## Finding the pressure that gives ZnBeS2 (P-4m2) a wanted volume per atom

We look for the pressure that brings the volume per atom of ZnBeS2 (P-4m2) to 15.78 Å³, allowing a deviation of 0.05 Å³. The runs are PBEsol+D3(BJ) calculations carried out in VASP 6.6.1. Calculations are available only at 0, 1.5, 3 and 6 GPa, so the answer has to be chosen from among these settings.

The first run, at 3 GPa, gives 15.68 Å³.

We know that pressure lowers the volume per atom. With the value so far too low, this tells us to continue with 1.5 GPa, and that run yields 15.91 Å³.

The search therefore stops without success. The results for 1.5 GPa and 3 GPa, two neighbouring settings, enclose 15.78 Å³, but neither is within the tolerance. We report 3 GPa as the closest, with 15.68 Å³, and note that a straight line between the two results reaches the target at about 2.3 GPa.